Calculations with PET-MAD-S 1.6 in UPET are used to identify which of 12 crystals that contain phosphorus has a density of 1.9 g/cm³, within 0.2 g/cm³. The candidates are treated one at a time. The known mean atomic masses of the candidates are listed in the table below.

```json
[
  {"candidate": "Al2GaInBP5", "structure": "R3m", "mean atomic mass (u)": 40},
  {"candidate": "InP", "structure": "Immm", "mean atomic mass (u)": 73},
  {"candidate": "Y3TlP4", "structure": "Pm-3m", "mean atomic mass (u)": 74},
  {"candidate": "Li8PH2N", "structure": "I-4", "mean atomic mass (u)": 9},
  {"candidate": "GaIn5Sb3AsP2", "structure": "Pm", "mean atomic mass (u)": 95},
  {"candidate": "Al5GaAs3P2N", "structure": "Cm", "mean atomic mass (u)": 42},
  {"candidate": "Nb4AsP3", "structure": "C2", "mean atomic mass (u)": 67},
  {"candidate": "K4BeAsP", "structure": "R3m", "mean atomic mass (u)": 39},
  {"candidate": "ZnSiBiP", "structure": "R3m", "mean atomic mass (u)": 83},
  {"candidate": "Be3InBi2P", "structure": "P-6m2", "mean atomic mass (u)": 84},
  {"candidate": "Y2BiP3", "structure": "P-6m2", "mean atomic mass (u)": 80},
  {"candidate": "Ga6SbAs3PN", "structure": "Cm", "mean atomic mass (u)": 67}
]
```

For crystals that contain phosphorus, earlier results indicate that the density is mostly higher where the mean atomic mass is higher. The choice of the next candidate follows this.

1. The search begins with Y2BiP3, which gives 5.5 g/cm³.
2. As the value exceeds the target, the next candidate is chosen with a lower mean atomic mass. This is K4BeAsP (39 u), which yields 2.0 g/cm³.

This crystal is the one looked for, and no further candidates need to be examined.